For Li3N (P6/mmm) we search for the biaxial strain in the (0001) plane that gives a maximum zone-centre phonon frequency without LO shift of 691.07 cm⁻¹ within 0.70 cm⁻¹. Each run is a PBEsol calculation in Quantum ESPRESSO. The setup allows runs at -1, 0, +1 and +2 % and at nothing in between.

Starting point: 0 %, which gives 681.76 cm⁻¹. We are below the target and do not yet know which way to move. So the next run is at +2 %, which gives 690.88 cm⁻¹. That is close enough to 691.07 cm⁻¹ to count, so the search ends after two runs.